At which biaxial strain in the (100) plane does the minimum optical phonon frequency of GaAl3As4 (Amm2) reach 62.3 cm⁻¹, within 0.4 cm⁻¹? Calculations with PBEsol in GPAW 26.7.0 answer this. The choice is limited to -2.4, -1.2, 0, +1.2 and +2.4 %, since runs are possible only there.

The search starts at 0 %, which gives 60.8 cm⁻¹.

This is too low, and one run does not show which way to go, so a second run follows at +1.2 %. It gives 62.6 cm⁻¹.

That lies close enough to the target of 62.3 cm⁻¹, and the search stops here.